## Finding a crystal with a chosen mean nearest-neighbour distance among crystals that contain phosphorus

Problem: among 9 crystals that contain phosphorus, find one with a mean nearest-neighbour distance within 0.0070 Å of 2.3974 Å. Method: PET-MAD-S 1.6+D3(BJ), in UPET 0.3.1, calculating one candidate after another.

The mean atomic mass is already known for every candidate, as listed below.

\begin{tabular}{lrr}
\hline
candidate & structure & mean atomic mass (u) \\
\hline
Al3AsP2 & Cm & 36.3 \\
Al6As5P & P3m1 & 47.3 \\
Na3PS4 & I-43m & 28.5 \\
Ga6In6Sb9AsP2 & P1 & 97.5 \\
Ga2SbP & P-4m2 & 73.0 \\
Al5SbAs3P & Imm2 & 51.2 \\
Al3As2P & I-4m2 & 43.6 \\
AlGa2P3 & P3m1 & 43.2 \\
TaRuP & half-Heusler & 104.3 \\
\hline
\end{tabular}

Earlier calculations on crystals that contain phosphorus show that the mean nearest-neighbour distance mostly increases with the mean atomic mass. This rule, which we apply only to crystals that contain phosphorus, guides the choice.

1. Starting with Na3PS4, we find a mean nearest-neighbour distance of 2.3406 Å.
2. This is too low, so we turn to a crystal with a higher mean atomic mass: Al6As5P, with 47.3 u. It gives 2.4248 Å.
3. Drawing a straight line through the last two points, we expect the target near a mean atomic mass of 41.2 u. The closest remaining candidate is AlGa2P3, at 43.2 u, which yields 2.3512 Å.
4. The value falls short, which points to a crystal with a higher mean atomic mass. For Al3As2P (mean atomic mass 43.6 u) the calculation yields 2.4103 Å.

After four runs, the search ends without finding the crystal. The rule we followed and the values already computed point to a mean atomic mass somewhere between 43.2 u and 43.6 u. None of the remaining candidates lies in that window. Of all the results, that of Al3As2P came closest, at 2.4103 Å.